# Crystals that contain beryllium: selection of a candidate by volume per atom

Among 11 crystals that contain beryllium, one with a volume per atom within 0.4 Å³ of 17.7 Å³ is sought. Calculations are performed with PBE in the unnamed plane-wave code for a single candidate at a time. For all candidates, the mean atomic mass is available in advance, as shown below.

| candidate | structure | mean atomic mass (u) |
|---|---|---|
| CaBe2AsP | C2/m | 33 |
| CaBe2As2 | P-3m1 | 42 |
| Be4CdCu | F-43m | 35 |
| Be3CdO4 | Amm2 | 25 |
| BeHgS2 | P4/mmm | 68 |
| RbBe2BO3F2 | R32 | 22 |
| Be12Ni | I4/mmm | 13 |
| Ti8Mn4Be3Os | Pm-3m | 51 |
| MgBe3Te2S2 | R3m | 46 |
| Be3CoO4 | Amm2 | 19 |
| SrBe3O4 | P-62c | 22 |

The choice of candidates is guided by earlier results for crystals that contain beryllium, in which a higher mean atomic mass mostly accompanies a larger volume per atom.

1. The first candidate is Be4CdCu, with a calculated volume per atom of 10.5 Å³.
2. Since the result is too low, the search moves to a higher mean atomic mass. The candidate BeHgS2, whose mean atomic mass is 68 u, gives 17.9 Å³.

This crystal therefore meets the target of 17.7 Å³, and the search concludes after two runs.